**Thickness of a film with (10-10) faces needed for a given density of states near the Fermi level of CuAuSb2 (P-3m1)**

For CuAuSb2 (P-3m1), the thickness of a film with (10-10) faces is adjusted until the density of states near the Fermi level comes to 0.242 states/eV per atom, within 0.004 states/eV per atom. The density of states near the Fermi level is calculated with PBEsol in CP2K. The structures used here come from an earlier relaxation with PBE. Runs are available only at 3.8, 7.5, 11.3 and 15.1 Å.

The first setting is 15.1 Å. It gives 0.332 states/eV per atom. The starting setting was the most extreme one available. Its value exceeded the target. Settings on the far side do not exist, so the search moved the other way. With 11.3 Å, the value is 0.311 states/eV per atom. The direction was right, and the step was too small. At 7.5 Å, further on, the result is 0.286 states/eV per atom. The value moved toward the target but fell short. So the next run goes further, to 3.8 Å. It gives 0.243 states/eV per atom. This value lies close enough to the target of 0.242 states/eV per atom. The search is complete.